### Finding the biaxial strain in the (001) plane at which Ni2Pd4Ge3 (Amm2) reaches a target volume per atom

Calculations with PBEsol in VASP were used to determine the biaxial strain in the (001) plane at which Ni2Pd4Ge3 (Amm2) attains a volume per atom of 13.68 Å³, within 0.02 Å³. Within this study, runs can be made at -2, -1, 0, +1 and +2 % and at no other setting.

Starting from 0 %, we obtain 13.76 Å³.

At this stage the result was too high. It is known that stretching a crystal usually gives it more volume, so -2 % was chosen next, giving 13.61 Å³.

The linear estimate from the last two runs is about -1.1 %. Choosing the nearest setting, -1 %, gives 13.68 Å³.

Since this result is within the tolerance, no further runs were needed. In total, the search took three runs.